## Search for the pressure that sets the volume per atom of KLiNb2O6 (R32)

At what pressure does the volume per atom of KLiNb2O6 (R32) reach 11.990 Å³, within 0.050 Å³? Calculations with PBE in SIESTA are used to answer this. The available settings are limited to 0, 3, 6 and 12 GPa.

We start at 0 GPa, which gives 12.294 Å³. The value so far is too high. Since pressure lowers the volume per atom, the next setting is 6 GPa, which gives 11.779 Å³. Drawing a straight line through the last two results gives about 3.5 GPa for the target. We use 3 GPa, the nearest available setting, and obtain 12.022 Å³. The target value 11.990 Å³ is reached within the tolerance, which ends the search.